**Crystals of four elements: identification of a crystal with a specified effective electron mass**

Task: among 15 crystals of four elements, find one with an effective electron mass of 0.46 mₑ ± 0.03 mₑ. Candidates are calculated one by one with PBE+D3(BJ) in CP2K 2026.2.

Values of minimum direct gap for the candidates are known from earlier calculations and are given in the following table.

| candidate | structure | minimum direct gap (eV) |
|---|---|---|
| Ca6SeSO4 | P-3m1 | 1.9 |
| CdHgPCl | Pmm2 | 1.2 |
| MgZn2CdSe4 | Cm | 1.2 |
| CdAg2SiSe4 | I-4 | 0.7 |
| Al5SbAs2P2 | R3m | 0.8 |
| Li2HClO | Pnma | 5.2 |
| AlGa2InAs4 | P-4m2 | 0.3 |
| AuBiH4O4 | P2/m | 2.7 |
| CsAsH2O4 | P2_1 | 3.9 |
| InGaZnO4 | R3m | 1.1 |
| In3TeSeS | Cm | 0.4 |
| Ga4TeSe2S | P2/m | 0.7 |
| CsLuC2O6 | C2/c | 4.6 |
| KNa2SbCl6 | P4/m | 1.1 |
| Al3InSbAs3 | Ima2 | 0.6 |

Earlier results for crystals of four elements show that those with a larger minimum direct gap mostly have a larger effective electron mass. This trend, which holds for crystals of four elements, was used to guide the choice.

Starting with In3TeSeS, an effective electron mass of 0.10 mₑ is obtained. Since the result is too low, Ca6SeSO4 follows, its minimum direct gap being larger at 1.9 eV. It gives 0.46 mₑ. This crystal is the one sought, and the search ends here.